On the biaxial strain in the (100) plane required for a prescribed mean nearest-neighbour distance of Co2P (Pnma)

For Co2P (Pnma), the biaxial strain in the (100) plane is sought that yields a mean nearest-neighbour distance of 2.1789 Å, with a tolerance of 0.0020 Å. Answers are obtained from PBEsol calculations carried out with VASP. Calculations could be carried out only at -1.2, 0, +1.2 and +2.4 %.

A first calculation is made at -1.2 %, giving 2.1486 Å.

The value obtained so far is too low. Since stretching a crystal usually moves its atoms apart, the next run used 0 %, which gave 2.1637 Å.

A linear estimate from the last two runs gives about +1.2 %. The nearest setting that can be used is +1.2 %, yielding 2.1794 Å.

The result agrees with the target of 2.1789 Å within the tolerance, which concludes the search.

A summary of all runs, arranged in the order in which they were made, is provided below.

```
strain (%)  mean nearest-neighbour distance (Å)
-1.2                                     2.1486
0                                        2.1637
1.2                                      2.1794
```